The goal is to find, among 8 crystals that contain gallium, one with a Young's modulus of 56 GPa to within 5 GPa. We compute the Young's modulus candidate by candidate, using r2SCAN+D3(BJ) in the unnamed plane-wave code.

We can write down the mean nearest-neighbour distance for each candidate, since earlier calculations already give it:

| candidate | mean nearest-neighbour distance (Å) |
|---|---|
| Ga4SeS3 (Cm) | 2.344 |
| Ca6GaN5 (P6_3/mcm) | 2.219 |
| Ga4AsP3 (Cm) | 2.357 |
| GaAlN2 (R-3m) | 2.044 |
| Ga4Se3S (P3m1) | 2.419 |
| Ga4Te3S (Cm) | 2.490 |
| Sc3ZnGaCdO8 (R3m) | 2.032 |
| ScGaN2 (P3m1) | 1.980 |

So for crystals that contain gallium, earlier results say the mean nearest-neighbour distance and the Young's modulus mostly move in opposite directions. A larger mean nearest-neighbour distance tends to mean a lower Young's modulus, and we pick on that basis. First up is Sc3ZnGaCdO8, at 169 GPa. That is too high, so a crystal with a larger mean nearest-neighbour distance comes next: Ca6GaN5, with a mean nearest-neighbour distance of 2.219 Å. It gives 94 GPa. A linear estimate from the last two results suggests a mean nearest-neighbour distance of roughly 2.314 Å. The nearest remaining candidate is Ga4SeS3, with 2.344 Å, and it gives 54 GPa. So this is the crystal we were looking for.